The question is at which pressure the volume per atom of LaCu2 (P6/mmm) reaches 18.33 Å³, to within 0.07 Å³. Calculations with Quantum ESPRESSO 7.5 at the PBEsol level are used to answer it. Calculations are, however, available only at 0, 1.5, 3, 4.5 and 6 GPa, so the answer must be drawn from these settings alone.

Starting at 0 GPa, one obtains 19.75 Å³.
It is known that pressure lowers the volume per atom. As the result obtained so far is too high, the search moves accordingly to 3 GPa, where the value is 18.98 Å³.
Taking the last two results to lie on a straight line gives an estimate of about 5.5 GPa, and the run is made at the nearest available setting, 6 GPa. It gives 18.35 Å³.
The result lies within the tolerance, so no further runs are needed.